### Search over biaxial strain in the (001) plane for the mean nearest-neighbour distance of AgAuS (Cmcm)

The question was at which biaxial strain in the (001) plane the mean nearest-neighbour distance of AgAuS (Cmcm) reached 2.396 Å, within 0.001 Å. It was answered with PBEsol calculations in VASP 6.6.1. Runs were available for -0.75, 0, +0.75 and +1.5 %, and only for these.

Starting at +0.75 %, the calculation returned 2.391 Å.

The value so far was too low. Because stretching a crystal usually moves its atoms apart, the next run used +1.5 %, which gave 2.396 Å. Since this met the target within the tolerance, the search was complete after two runs.